# Ge2Pb5C3 (P3m1): matching a target density by adjusting the pressure

This search asks which pressure gives Ge2Pb5C3 (P3m1) a density of 9.099 g/cm³, within 0.030 g/cm³. The calculations are done with rev-vdW-DF2 in VASP 6.6.1. Runs can be done at 0, 1.5, 3 and 4.5 GPa, but not at any setting in between or beyond.

The first run, at 0 GPa, gives 8.629 g/cm³. The current result is too low. Given that pressure raises the density, the setting 1.5 GPa is the sensible next step, and it yields 8.874 g/cm³. Drawing a straight line through the last two points puts the target near 2.9 GPa, so we run at 3 GPa, the closest setting available, and get 9.089 g/cm³. That meets the target of 9.099 g/cm³. The search is complete after three runs.